Search among 11 crystals that contain scandium for a longitudinal speed of sound of 4.54 km/s, tolerance 0.20 km/s. Method: PET-OMAD-S in UPET 0.3.1, one candidate per run. The table lists the volume per atom for each candidate, from earlier calculations.

| candidate | structure | volume per atom (Å³) |
|---|---|---|
| Sc2AlNi3 | P-3m1 | 14.03 |
| ScTaMo2 | P2/m | 16.78 |
| Sc3RhRu2 | P-3m1 | 15.91 |
| Sc4Se3S | Pm-3m | 19.03 |
| Y9Sc2InN12 | C2/m | 13.61 |
| Sc3CuAu2Si3 | Amm2 | 16.31 |
| YSc3Sb4 | Pm-3m | 25.63 |
| ScNi2Si2 | I4/mmm | 13.55 |
| YSc2In2N5 | Amm2 | 12.42 |
| YSc2N3 | P-3m1 | 12.17 |
| Sc4AlN5 | R-3m | 10.56 |

Earlier results on crystals that contain scandium are used here. In that group, the longitudinal speed of sound is mostly lower where the volume per atom is larger. Start: Sc3CuAu2Si3, with a longitudinal speed of sound of 5.24 km/s. The result is above target. We move to a larger volume per atom and pick Sc4Se3S (19.03 Å³). Result: 5.58 km/s. The result for Sc4Se3S moved away from the target, against the rule of thumb. The volume per atom does not decide alone. The search continues. Since the result lies above the target, we turn to a crystal with a larger volume per atom. This is YSc3Sb4, at 25.63 Å³, and it gives 4.48 km/s. This crystal fits the target 4.54 km/s. The search ends here, after three runs.